We looked for a crystal among 15 crystals that contain antimony whose effective electron mass is 0.358 mₑ, within 0.030 mₑ, calculating one candidate at a time using PBEsol in the unnamed plane-wave code. For reference, here is the band gap of every candidate, taken from previous calculations.

```
candidate             band gap (eV)
AlGa2Sb2As (Imm2)             0.530
Cu2BiSbS4 (Pmn2_1)            0.543
B6SbP5 (P31m)                 0.899
Al3In3Sb2As3P (P31m)          0.427
K2AgSbCl6 (Fm-3m)             1.077
Ga4SbAsP2 (I-4)               0.682
BiSbAsPO8 (Pm)                3.288
ScPb2SbO6 (Amm2)              1.137
Al2In2SbP3 (Amm2)             0.548
Al3In3SbAs3P2 (P31m)          0.726
Al4Sb3As (Amm2)               0.450
Zr3TiCo4Sb4 (P-43m)           1.008
K2TaSbO6 (P4/mmm)             0.706
Al2Ga2SbAs2P (Cm)             0.516
ScSbO3 (R3m)                  3.289
```

The choice is guided by earlier results for crystals that contain antimony. In these, crystals with a larger band gap mostly also have a larger effective electron mass. First in line is Al2In2SbP3. Its effective electron mass is 0.118 mₑ. The result lies below the target. We therefore moved to a larger band gap and tried Zr3TiCo4Sb4 (1.008 eV), which gives 1.771 mₑ. The last two results, joined by a straight line, suggest a band gap of about 0.615 eV. The nearest candidate still available is Ga4SbAsP2 at 0.682 eV. It gives 0.064 mₑ. A straight line through the last two results puts the target at a band gap of about 0.738 eV. Of the crystals left, Al3In3SbAs3P2 comes nearest (0.726 eV), and it gives 0.069 mₑ. That is too low, so a crystal with a larger band gap comes next: B6SbP5, with a band gap of 0.899 eV. It gives 0.376 mₑ. That matches the target of 0.358 mₑ, and the search ends with this crystal.